For CrNiSe2 (P-3m1), I need the pressure that brings the maximum atomic spin moment to 2.513 μB, within 0.009 μB. The runs use PBEsol in the unnamed plane-wave code. I have no settings other than 0, 2.5, 5 and 7.5 GPa to work with.

First run, at 0 GPa: 2.589 μB. I started at one end of the available settings and the value was too high. Every remaining setting lies on one side. With 2.5 GPa the value is 2.518 μB. This is close enough to 2.513 μB. The search ends after two runs.